Reaching a target mean nearest-neighbour distance in BaCaSi4 (C222_1) by adjusting the biaxial strain in the (010) plane

This section asks what biaxial strain in the (010) plane brings the mean nearest-neighbour distance of BaCaSi4 (C222_1) to 2.6620 Å. A tolerance of 0.0006 Å applies, and the calculations use SevenNet-0 in SevenNet. Calculations are available only at 0, +0.75, +1.5 and +2.25 %.

The first setting tried is 0 %. It gives 2.6576 Å.

So far the value is too low. The relevant fact is that stretching a crystal usually moves its atoms apart. Accordingly, +1.5 % is tried next. Its result is 2.6660 Å.

A linear estimate from the last two results points to about +0.79 %. The closest setting that can be used is +0.75 %. It yields 2.6622 Å.

This meets the target of 2.6620 Å within the tolerance. Three runs were needed in total.

Table 1 gathers the runs described in this section. Each row corresponds to one run, in the order performed.

<table>
<tr><th>strain (%)</th><th>mean nearest-neighbour distance (Å)</th></tr>
<tr><td>0</td><td>2.6576</td></tr>
<tr><td>1.5</td><td>2.6660</td></tr>
<tr><td>0.75</td><td>2.6622</td></tr>
</table>